For BeO (zinc blende), we search for the biaxial strain in the (110) plane that brings the mean nearest-neighbour distance to 1.654 Å, within 0.001 Å. Each run uses PBEsol in VASP. Only the settings -1, 0, +1 and +2 % are available for a run, and the search stays within them.

The first run, at 0 %, gives 1.647 Å. The current result is too low. Since stretching a crystal usually moves its atoms apart, the next run moves to +2 %, which gives 1.654 Å. With this value inside the tolerance, no further run is needed.